# Finding the biaxial strain in the (0001) plane at which MgCd2O3 (P-3m1) reaches the wanted band gap

The task is to find the biaxial strain in the (0001) plane giving MgCd2O3 (P-3m1) a band gap of 1.908 eV, to within 0.008 eV. Runs are done with HSE06@PBE in GPAW. The structures used here had been relaxed with PBE. At present, runs can be done only at -2, -1, 0, +1 and +2 %.

We start at 0 % and obtain 1.845 eV.

Too low. One point gives no direction, so the second run is at −1 %, giving 1.883 eV.

A straight line through the last two results meets the target at about −1.7 %, so we run at the nearest available setting, −2 %, and get 1.905 eV.

The result meets the target of 1.908 eV within tolerance, and the search is complete.